Picking out one of the crystals of space group Ibam by its formation energy

Which of these 11 crystals of space group Ibam has a formation energy of -0.73 eV/atom, within 0.03 eV/atom? We find out by calculating formation energy for one candidate after another with PBE in the unnamed code.

What we do know up front is the mean atomic mass of every candidate:

\begin{tabular}{lr}
\hline
candidate & mean atomic mass (u) \\
\hline
K2PbAs2 & 87.05 \\
ZnSiO3 & 28.29 \\
K2GeAs2 & 60.13 \\
LiAg3O2 & 60.42 \\
Lu2Co3Si5 & 66.72 \\
Lu2Ru3Si5 & 79.36 \\
Lu2Ni3Si5 & 66.64 \\
Na3LiO2 & 17.98 \\
NaAlHg2As2 & 100.17 \\
K2NaAlAs2 & 46.34 \\
Lu2Fe3Si5 & 65.79 \\
\hline
\end{tabular}

So to pick the next candidate, we lean on what earlier results show for crystals of space group Ibam: those with a higher mean atomic mass mostly have a higher formation energy.

We begin with K2PbAs2 and get a formation energy of -0.27 eV/atom. The value being too high, the search turns to Lu2Co3Si5, which has a lower mean atomic mass (66.72 u). Its calculated value is -0.74 eV/atom. That's within the tolerance of the target, so we have found our crystal.